### A target band gap among crystals that contain germanium

Which of 11 crystals that contain germanium has a band gap of 0.897 eV, within 0.040 eV? We calculated the band gap for one candidate at a time with PBEsol in FLEUR MaX-R8.1. The geometries used here come from an earlier relaxation with rev-vdW-DF2.

Known values of the mean atomic mass for the candidates are as follows.

| candidate | mean atomic mass (u) |
|---|---|
| MgGeO2 (P4/nmm) | 32.23 |
| CdGe2SnO4 (I4mm) | 55.05 |
| Ge4Se3S (Pm) | 69.94 |
| GeSb2Te4 (R-3m) | 118.08 |
| GeC (P-6m2) | 42.32 |
| Ge2Sn2TeSeS2 (Pm) | 81.67 |
| Ge3SnS4 (Pm) | 58.10 |
| ScInGe2Te5 (P3m1) | 104.78 |
| GeBi2Te4 (R3m) | 143.00 |
| Ge2SeS (Pmn2_1) | 64.07 |
| GeSnC2 (P3m1) | 53.84 |

Among earlier results for crystals that contain germanium, those with a higher mean atomic mass mostly have a smaller band gap, which guides the choice here. We began with Ge2Sn2TeSeS2, which gives 0.388 eV. Below the target, hence a lower mean atomic mass: GeC, with 42.32 u, gives 1.377 eV. A linear estimate from the last two points suggests a mean atomic mass near 61.42 u. The closest remaining candidate is Ge2SeS, at 64.07 u, giving 0.732 eV. From the last two runs, a linear estimate points to a mean atomic mass of about 58.51 u. Ge3SnS4, with 58.10 u, is closest among the rest and yields 0.886 eV. So this is the one, and the search is complete after four runs.